Calculations with PBEsol in VASP were used to find the strain along [001] under uniaxial stress at which the uniaxial stress of AlSb (zinc blende) is -1.439 GPa, within 0.200 GPa. Only -3, -1.5, +1.5 and +3 % can be run, and nothing in between.

The initial calculation at +1.5 % gives 0.827 GPa. The last value is too high, and more stretching needs more tensile stress. The next setting is therefore -3 %, with a result of -1.489 GPa. That is close enough to -1.439 GPa to be within the tolerance, so no further runs are needed.